Volume per atom of Fe2Ni (C2/m) as a function of biaxial strain in the (001) plane

Aim: find the biaxial strain in the (001) plane at which Fe2Ni (C2/m) has a volume per atom of 10.85 Å³, within 0.01 Å³. Method: PBEsol, run in the unnamed plane-wave code. Calculations are limited to -1, -0.5, 0, +0.5 and +1 %.

A first run is made at −0.5 %. It gives 10.80 Å³.

0 % is tried next because the value so far is too low and stretching a crystal usually gives it more volume. The result is 10.85 Å³.

This is close enough, and the search ends.